Using MACE with MACE-MPA-0, a series of runs for Mg2Zn3O5 (R3m) was made to locate the pressure that gives a density of 4.47 g/cm³ to within 0.01 g/cm³. Only the settings 0, 1.5, 3 and 4.5 GPa were accessible in the calculations.

Starting at 0 GPa, the calculation yields 4.37 g/cm³. The value obtained so far is too low. Since pressure raises the density, the next run uses 3 GPa, which gives 4.47 g/cm³. This lies within the tolerance, so the search ends here.